For LaAl3Au (I4mm), the volume per atom should reach 19.804 Å³, within 0.060 Å³. The task is to find the pressure at which this happens. Each run is a PBEsol calculation in VASP. Runs are possible only at the following settings: 0, 1.5, 3 and 6 GPa.

The search begins at 0 GPa. Here the result is 20.436 Å³. So far the result is too high. Since pressure lowers the volume per atom, the next setting should be 3 GPa. The run with 3 GPa gives 19.826 Å³. This is within the tolerance. The search is complete.